**Looking through films with (10-10) faces for a given electron affinity**

Among 11 films with (10-10) faces, I searched for one with an electron affinity of 4.735 eV, within 0.100 eV. The calculations used PBEsol in SIESTA, one candidate per run.

Each candidate's mean nearest-neighbour distance is known from earlier calculations, as follows:

| candidate | crystal structure | film | mean nearest-neighbour distance (Å) |
|---|---|---|---|
| GaInO3(10-10) | P6_3/mmc | 5.7 Å | 1.9710 |
| GaAs(10-10) | wurtzite | 10.3 Å | 2.4390 |
| AlP(10-10) | wurtzite | 10.1 Å | 2.3385 |
| Cs3BrCl2(10-10) | P-3m1 | 8.6 Å | 3.2233 |
| K2Sn2AsP(10-10) | – | 7 Å, P at the surface | 2.8163 |
| LaCl3(10-10) | P6_3/m | 13.2 Å | 2.9041 |
| KSnAs(10-10) | – | 7 Å, As at the surface | 2.8590 |
| SrLi4P2(10-10) | R-3m | 6.1 Å | 2.4873 |
| Rb2LiRhCl6(10-10) | P-3m1 | 11.9 Å | 2.5510 |
| ZnO(10-10) | wurtzite | 14.2 Å | 1.9312 |
| InN(10-10) | wurtzite | 9.3 Å | 2.1123 |

Among films with (10-10) faces, a larger mean nearest-neighbour distance mostly goes with a smaller electron affinity. That is what earlier results show. It guided my choice here.

1. The first candidate is K2Sn2AsP(10-10). Its electron affinity comes out as 2.471 eV.
2. The value is too low. Next came InN(10-10), with a smaller mean nearest-neighbour distance of 2.1123 Å. That gives 4.772 eV.

So this is the crystal that meets 4.735 eV.